### Biaxial strain in the (001) plane required for a target in-plane stress in Si2Ge (I-4m2)

The biaxial strain in the (001) plane at which the in-plane stress of Si2Ge (I-4m2) reaches 1.410 GPa, within 0.200 GPa, is sought by calculations with LDA in VASP 6.6.1. The available settings are limited to -1, -0.5, +0.5 and +1 %.

A value of −1.659 GPa results from the initial run at −1 %. The value obtained so far is too low. Since more stretching needs more tensile stress, +0.5 % was run next, and 0.788 GPa was obtained.

A linear estimate from the last two runs places the target at about +0.88 %. The run is made at +1 %, the nearest available setting, and gives 1.548 GPa. The result is close enough to 1.410 GPa, so the search is ended. In total, three runs were made.

All runs are reported below in the sequence in which they were performed.

| strain (%) | in-plane stress (GPa) |
|---|---|
| −1 | −1.659 |
| 0.5 | 0.788 |
| 1 | 1.548 |